The question here is which of 13 crystals that contain aluminium has a band gap of 4.31 eV, to within 0.10 eV. We calculate the band gap for one candidate at a time with PBEsol in GPAW 26.7.0. The crystal structures were relaxed beforehand with PBE. The table below gives the mean atomic mass of each candidate, which is already known.

| candidate | structure | mean atomic mass (u) |
|---|---|---|
| ScAlN2 | Cm | 25 |
| LuTa2AlO8 | P2 | 58 |
| AlGaBi2O6 | R-3 | 61 |
| AlGa2InS6 | Cm | 47 |
| Al8Cu3Pt | C2 | 50 |
| AlGa5Bi6 | Cm | 136 |
| Al3GaP2N2 | Pm | 30 |
| Al2Ga2AsP3 | Cm | 45 |
| Mn6AlIn | Pm-3 | 59 |
| AlIn2Sb2As | C2/m | 96 |
| AlCo2Si2 | P-3m1 | 40 |
| Al2O3 | C2/m | 20 |
| Al2GaInN4 | Cm | 37 |

The choice is guided by earlier results for crystals that contain aluminium, in which candidates with a higher mean atomic mass mostly have a smaller band gap. A first calculation, for Al3GaP2N2, yields a band gap of 0.56 eV. The result is too low. Choosing a lower mean atomic mass, we take Al2O3, whose mean atomic mass is 20 u, and get 4.37 eV. This is the crystal in question, found after two runs.